### Search over pressure for a target change in volume per atom in Co2Cu (I4/mcm)

We search for the pressure at which the change in volume per atom of Co2Cu (I4/mcm) reaches -3.3 % within 0.2 %, computing each run with PBE in VASP 6.6.1. The setup permits runs at 3, 6, 9 and 12 GPa. No intermediate or further settings enter the calculation.

Starting at 9 GPa, we find -4.8 %. The result falls short of the target. We test 12 GPa to learn which way the value moves and get -6.2 %. A linear estimate from the last two runs places the target near 5.8 GPa. We run at 6 GPa, the closest setting available, and obtain -3.4 %. The value falls within the tolerance. We stop the search.

The following table records each run in the sequence in which it takes place.

| pressure (GPa) | change in volume (%) |
|---|---|
| 9 | -4.8 |
| 12 | -6.2 |
| 6 | -3.4 |